# Tuning the volume per atom of WMo (Cmmm) by biaxial strain in the (001) plane

At which biaxial strain in the (001) plane does the volume per atom of WMo (Cmmm) come to 15.49 Å³, within 0.03 Å³? Calculations with RPBE in GPAW 26.7.0 are used to answer this. Results can be obtained for -3.6, -2.4, -1.2 and 0 %, and for no setting in between or beyond.

At 0 %, the first calculation gives 16.15 Å³. The last result is too high. Given that stretching a crystal usually gives it more volume, the search moves to -1.2 %. This setting yields 15.93 Å³.

Fitting a straight line to the last two results puts the target near -3.6 %. The run is made at -3.6 %, the nearest available setting, giving 15.49 Å³. This run is within the tolerance. No further settings are tried.

For reference, all runs are tabulated below in the order of execution.

```
strain (%)  volume per atom (Å³)
0                          16.15
-1.2                       15.93
-3.6                       15.49
```